To find which of 14 crystals of two elements reaches a density of 13.02 g/cm³ within 0.30 g/cm³, the candidates are calculated in turn with PET-OMat-S in UPET 0.3.1.

The search is guided by the mean atomic mass, which is known for each candidate and listed here.

```
candidate	structure	mean atomic mass (u)
ZnSe	NiAs type	72.18
TaMo	CsCl type	138.45
CrN	WC type	33.00
Mn2Au5	C2/m	156.39
VN	rock salt	32.47
ZrPd	CsCl type	98.82
CoCu	Imma	61.24
TiW2	Fmmm	138.52
TaCo2	cubic Laves	99.61
InCu2	P6_3/mmc	80.64
Hf3N4	Fd-3m	84.50
Ni3Si	Fm-3m	51.04
Fe4Ni3	C2/m	57.07
V2W3	C2/m	130.68
```

Previous results for crystals of two elements point to a common trend, in which candidates with a higher mean atomic mass mostly have a higher density. This trend is used to pick the next candidate.

The first crystal to be calculated is InCu2, and the result is 8.71 g/cm³.

Since the value is too low, a candidate with a higher mean atomic mass is chosen next. This is V2W3, whose mean atomic mass is 130.68 u, and its result is 14.37 g/cm³.

The last result exceeds the target, so TaCo2 is calculated next, with a lower mean atomic mass of 99.61 u. It gives 13.10 g/cm³.

That meets the target of 13.02 g/cm³ within the tolerance, and the search stops after three runs.